**Locating a target Debye temperature among crystals of space group R-3**

Calculations with PBE in VASP, made for one candidate at a time, are to find which of 14 crystals of space group R-3 has a Debye temperature of 243.0 K, within 20.0 K.

The table below lists the volume per atom of each candidate, taken from calculations made earlier.

```
candidate  volume per atom (Å³)
CdSnO3                   13.612
Hf8O13                   14.148
Pr2TiAlO6                11.517
SnPbBi2O6                17.053
CaPdBr6                  30.018
Li2NbVO6                 10.096
GaIn3O6                  12.972
KBiO3                    17.963
MgGeO3                   10.075
La2SnPbO6                16.571
TaAg2SbO6                12.337
LiNbO3                   11.444
HfNiO3                   11.448
ScAlO3                   10.304
```

The choice of candidates rests on earlier results for crystals of space group R-3: in these, a larger volume per atom usually comes with a lower Debye temperature. For MgGeO3, the first candidate, the calculated Debye temperature is 680.5 K. To bring the value down, a crystal with a larger volume per atom is needed. KBiO3, with 17.963 Å³, gives 260.4 K. The result agrees with 243.0 K within the tolerance, which identifies this crystal as the one sought.